**AlGaO3 (C2/m): finding the biaxial strain in the (001) plane that gives the wanted band gap**

Here we look for a biaxial strain in the (001) plane that brings the band gap of AlGaO3 (C2/m) to 6.219 eV. The tolerance is 0.010 eV. The runs use GLLB-SC in GPAW. The geometry of each crystal was relaxed earlier, using PBEsol. Only a fixed set of settings can be run: -3, -2, -1 and 0 %.

The first run, at 0 %, gives 6.096 eV. Since the first setting was at the end of the list and gave a value that is too low, the remaining settings all lie on one side. We take -1 %. The result is 6.223 eV. The run at -1 % gives 6.223 eV, which meets the target. The search took two runs. An interpolation between the runs puts exactly 6.219 eV at roughly -0.97 %.